Screening crystals that contain tantalum for a target formation energy

The question is which of 12 crystals that contain tantalum reaches a formation energy of -2.5281 eV/atom, with a tolerance of 0.1000 eV/atom. Candidates are calculated individually with PBEsol in VASP.

Each candidate's mean atomic mass is known beforehand and is given in the table below.

```
candidate               mean atomic mass (u)
Ta2Co5Ir (Amm2)                        106.1
TaNb2WC2 (P3m1)                         95.8
TaW2 (Fmmm)                            182.9
TiTaCo3Ru3 (P4mm)                       88.6
Ba4TaNbRu2O12 (I4/mmm)                  60.9
Ta3Nb (Fm-3m)                          158.9
TaMnSi2Pb2 (C2/m)                      117.7
Ta3Nb3Al2 (R32)                        109.4
TaNb4C5 (Amm2)                          61.3
ZrTaNb2N4 (P4/mmm)                      64.3
ScTa2AlO8 (P2)                          46.8
LaScTaNbO8 (P1)                         48.8
```

Among crystals that contain tantalum, a higher mean atomic mass has mostly gone with a higher formation energy in earlier results. The choice of candidates follows this trend.

Ta3Nb3Al2 is calculated first and gives -0.1471 eV/atom. The result is too high, so the next candidate has a lower mean atomic mass: ScTa2AlO8, at 46.8 u. It gives -3.1378 eV/atom. Fitting a straight line to the last two points gives a target mean atomic mass near 59.6 u. Ba4TaNbRu2O12, with 60.9 u, is the nearest candidate left and gives -2.5573 eV/atom. This crystal is the one that was looked for, and the search ends here.